A crystal with a chosen minimum direct gap among crystals of three elements

Task: among 14 crystals of three elements, find one with a minimum direct gap of 4.77 eV, within 0.10 eV. Method: PBE0@PBE. Program: GPAW 26.7.0. One candidate per run. Before these calculations, the structures had been relaxed with rVV10. The table gives the known mean atomic mass of each candidate.

```json
[
  {"candidate": "AlB3N4", "structure": "C2/m", "mean atomic mass (u)": 14.4},
  {"candidate": "W3MoS8", "structure": "P-6m2", "mean atomic mass (u)": 75.3},
  {"candidate": "ZrSn3Se8", "structure": "P-3m1", "mean atomic mass (u)": 89.9},
  {"candidate": "WMoTe4", "structure": "Pmma", "mean atomic mass (u)": 131.7},
  {"candidate": "CdSnO2", "structure": "P4mm", "mean atomic mass (u)": 65.8},
  {"candidate": "GeSnO2", "structure": "P4mm", "mean atomic mass (u)": 55.8},
  {"candidate": "ZrPtS4", "structure": "C2/m", "mean atomic mass (u)": 69.1},
  {"candidate": "Ge2BrN", "structure": "Pmn2_1", "mean atomic mass (u)": 59.8},
  {"candidate": "Ge7SnTe8", "structure": "Cm", "mean atomic mass (u)": 103.0},
  {"candidate": "SnPb3O4", "structure": "I4mm", "mean atomic mass (u)": 100.5},
  {"candidate": "Ge7SnO8", "structure": "Cm", "mean atomic mass (u)": 47.2},
  {"candidate": "WMo3O12", "structure": "Pm", "mean atomic mass (u)": 41.5},
  {"candidate": "MgSn3O4", "structure": "P4mm", "mean atomic mass (u)": 55.6},
  {"candidate": "WMoTe4", "structure": "P-6m2", "mean atomic mass (u)": 131.7}
]
```

Earlier results for crystals of three elements show a trend. Those with a higher mean atomic mass mostly have a smaller minimum direct gap. This guides the choice of candidates.

The first candidate, WMoTe4 (P-6m2), gives 2.01 eV. Below the target. Next candidate: WMo3O12, with a lower mean atomic mass of 41.5 u. Result: 4.62 eV. Too low. So the next candidate has a lower mean atomic mass. This is AlB3N4, at 14.4 u. Result: 4.79 eV. This crystal meets the target. The search is complete.